Setting the maximum zone-centre phonon frequency without LO shift of BN (P-6m2) by biaxial strain in the (0001) plane

Target: a maximum zone-centre phonon frequency without LO shift of 1295 cm⁻¹ for BN (P-6m2), to within 8 cm⁻¹, by varying the biaxial strain in the (0001) plane. Calculations were done with rev-vdW-DF2 in Quantum ESPRESSO. We can carry out calculations at 0, +1, +2 and +3 %, and at no other settings.

A first calculation at 0 % yields 1350 cm⁻¹. Starting from an extreme setting gave a value above the target. That leaves only the settings on one side, and +2 % comes next, at 1242 cm⁻¹.

From the last two runs, a linear estimate gives roughly +1.0 %. The run at +1 %, the closest available, yields 1295 cm⁻¹. Close enough to 1295 cm⁻¹, so the search is complete.

The full sequence of runs is set out below in the order in which they were made.

```
strain (%)  max. phonon at Γ, no LO shift (cm⁻¹)
0                                           1350
2                                           1242
1                                           1295
```